At which biaxial strain in the (001) plane does the in-plane stress of Al7As4P3 (C2) reach -1.897 GPa, within 0.300 GPa? SevenNet-l3i5 calculations in SevenNet are used to find out. Calculations are available only at -2, -1, +1 and +2 %.

A first calculation at -1 % returns -1.237 GPa.
The current value is too high. It is known that more stretching needs more tensile stress. Accordingly, -2 % comes next and yields -2.524 GPa.
The search ends without a match. The results at -2 % and -1 %, which are neighbours among the available settings, bracket -1.897 GPa, yet both fall outside the tolerance. -2 % comes closest, at -2.524 GPa. Linear interpolation puts the target near -1.5 %.